Target for MgZn3Cd3Se7 (R3m): density of 5.194 g/cm³, tolerance 0.010 g/cm³. The setting varied is biaxial strain in the (0001) plane. Calculations use LDA in SIESTA. The grid of settings is fixed at 0, +1.5, +3 and +4.5 %, so every run has to use one of these.

First run at 0 % gives 5.284 g/cm³. Current result: too high. Because stretching a crystal usually lowers its density, +1.5 % is the setting to try next. The run gives 5.197 g/cm³. The target is met within tolerance after two runs. No further runs.